Goal: a mean nearest-neighbour distance of 2.4874 Å for Zn4Se3S (Pmm2), within 0.0010 Å, by adjusting the pressure. Calculations: rev-vdW-DF2, VASP. Runs are possible at 0, 2, 4 and 6 GPa and at no other settings.

I began with 0 GPa and got 2.5107 Å. The result so far is too high. Since pressure usually brings the atoms closer together, I moved to 2 GPa, which gives 2.5061 Å. I kept going the same way, to 4 GPa, and got 2.4979 Å. From a linear estimate over the last two runs, the target should be near 6.6 GPa. The nearest setting I can use is 6 GPa: 2.4873 Å. This lies within the tolerance, which ends the search after four runs.